This search aims to identify, among 8 arsenic-doped crystals that contain bismuth, one whose change in volume per atom equals −1.8 % within 0.1 %. The change in volume per atom of each candidate is computed individually with PBEsol in VASP 6.6.1. The distance to the site's neighbours of each candidate is known from earlier calculations and is listed below.

```
candidate	crystal structure	defect	mean distance to neighbours (Å)
BiVO4	I4_1/a	As-doped, cell of 24 atoms	2.4850
K3BiO3	P2_13	As-doped, cell of 28 atoms	1.7948
TlBiTeSe	R3m	As-doped, cell of 28 atoms	3.0559
NiBi	NiAs type	As-doped, cell of 32 atoms	2.4924
ZnSnBi2O6	R3	As-doped, cell of 40 atoms	2.2961
CuBiSeO	P4/nmm	As-doped, cell of 32 atoms	2.4298
BaMg2Bi2	P-3m1	As-doped, cell of 30 atoms	2.7571
KBi2SbO6	R3	As-doped, cell of 40 atoms	1.8869
```

The choice of the next candidate is guided by earlier results for arsenic-doped crystals that contain bismuth, in which a larger distance to the site's neighbours is mostly accompanied by a smaller change in volume per atom.

The first candidate is As-doped KBi2SbO6, with a calculated change in volume per atom of −1.6 %. Because the result lies above the target, the choice falls on a crystal with a larger distance to the site's neighbours, namely As-doped CuBiSeO (2.4298 Å). The calculated value is 0.4 %. Against the expected tendency, As-doped CuBiSeO takes the result further from the target. The distance to the site's neighbours evidently does not determine the outcome alone, and the search goes on. As the value is too high, a candidate with a larger distance to the site's neighbours is selected, namely As-doped TlBiTeSe, with 3.0559 Å. Its result is −3.1 %. A linear estimate through the last two points indicates a distance to the site's neighbours of about 2.8233 Å for the target. The remaining candidate nearest to this is As-doped BaMg2Bi2, at 2.7571 Å, which gives −1.8 %. This crystal is therefore the one sought, and the search ends here.